## Search over share of In replaced by Sc for a specified density of InCuO2 (R-3m)

The question is at which share of In replaced by Sc the density of InCuO2 (R-3m) reaches 5.016 g/cm³, within 0.080 g/cm³. Calculations with optPBE-vdW in VASP are used to answer it. The accessible settings are limited to 0, 33.3, 66.7 and 100 %, and the answer is therefore confined to these values.

Starting at 100 %, the calculation yielded 4.435 g/cm³. Since the first run already sat at the end of the range and fell short of the target, the only settings left to test are on the opposite side. Setting 66.7 % was taken next and gave 5.006 g/cm³. The target is thus met within the tolerance, and the search concludes.